This study identifies, by calculation, the strain along [0001] under uniaxial stress required for the mean nearest-neighbour distance of GeSn2Pb5 (P3m1) to equal 2.8411 Å within 0.0005 Å. All runs use PBEsol as implemented in the unnamed plane-wave code. The search is restricted to the discrete settings -1.5, -0.75, 0, +0.75 and +1.5 %.

The search begins at 0 %, where the value is 2.8483 Å. The present value is too high. Because stretching a crystal usually moves its atoms apart, the appropriate next setting is -0.75 %, and this yields 2.8450 Å. The last two runs, joined by a straight line, indicate a setting of about -1.64 %. The nearest available choice is -1.5 %, returning 2.8409 Å. Agreement with 2.8411 Å is thus achieved within the tolerance, concluding the search after three runs.